Among 10 crystals of four elements, we search for one with an extinction coefficient at 193 nm of 1.96, within 0.06, calculating each candidate in turn with SCAN in VASP. Earlier work has calculated the band gap for all candidates. The table lists them.

<table>
<tr><th>candidate</th><th>structure</th><th>band gap (eV)</th></tr>
<tr><td>BaHfAs2O8</td><td>P-3m1</td><td>4.5</td></tr>
<tr><td>SrCaSn2O6</td><td>P4/mmm</td><td>2.3</td></tr>
<tr><td>BaTa2Bi2O9</td><td>I4/mmm</td><td>2.4</td></tr>
<tr><td>LaTaSn2O6</td><td>Fm-3m</td><td>1.5</td></tr>
<tr><td>ScTaSn2O6</td><td>Fm-3m</td><td>2.2</td></tr>
<tr><td>BaHfSb2O8</td><td>P-3m1</td><td>3.0</td></tr>
<tr><td>BaHfP2O8</td><td>P-3m1</td><td>5.1</td></tr>
<tr><td>Ta2PbBi2O9</td><td>I4/mmm</td><td>2.1</td></tr>
<tr><td>Zr2HfTiN2</td><td>Amm2</td><td>0.0</td></tr>
<tr><td>BaHfN2O8</td><td>P-3m1</td><td>3.7</td></tr>
</table>

Earlier results for crystals of four elements show that those with a larger band gap mostly have a lower extinction coefficient at 193 nm. This trend guides the choice of candidates.

We begin with LaTaSn2O6, which gives 1.60. To raise the value, we try Zr2HfTiN2, with a band gap of 0.0 eV, which is smaller. It returns 1.93. This crystal fits the target, and the search finishes after two runs.